For Mg2Sn (antifluorite), the pressure is sought at which the density equals 4.116 g/cm³ to within 0.030 g/cm³. The runs are done with r2SCAN in GPAW. The available settings are limited to 0, 2, 4, 6 and 8 GPa.

The search starts at 2 GPa, which gives 3.748 g/cm³. It is known that pressure raises the density. The value so far being too low, 4 GPa was chosen next and gave 3.878 g/cm³. A linear estimate from the last two results puts the target near 7.7 GPa. The closest setting is 8 GPa, which gives 4.108 g/cm³. This is within the tolerance. The search ends after three runs.